Sifting through films that contain aluminium for a given band gap

The search here runs through 10 films that contain aluminium, looking for a band gap of 3.40 eV within 0.10 eV. Each candidate is calculated in turn with PBEsol, using GPAW.

The table below lists the mean nearest-neighbour distance of each candidate, taken from earlier calculations.

```
candidate      crystal structure                     film  mean nearest-neighbour distance (Å)
Al2InP3(010)                Imm2                   11.9 Å                                 2.38
Ti3AlSi2(100)                  –  10 Å, Al at the surface                                 2.47
CaAlSi(11-20)                  –  10 Å, Ca at the surface                                 2.68
AlN(001)               rock salt                   12.2 Å                                 2.02
Al4As3P(010)                  Cm                    9.9 Å                                 2.40
Al2BAsP2(100)              I-4m2                    7.3 Å                                 2.18
LiAl3(111)            Cu3Au type                    6.9 Å                                 2.81
Al2SiO5(001)                Cmcm                   13.6 Å                                 1.78
BaAl4(100)                I4/mmm                    4.5 Å                                 2.83
AlP(11-20)              wurtzite                    3.9 Å                                 2.30
```

A useful pattern holds for films that contain aluminium in earlier results: a larger mean nearest-neighbour distance mostly comes with a smaller band gap.

1. First up is Al4As3P(010), with a result of 1.54 eV.
2. Since the value is below the target, AlN(001) follows, its mean nearest-neighbour distance of 2.02 Å being smaller. It returns 3.39 eV.

This crystal fits, and the search ends here.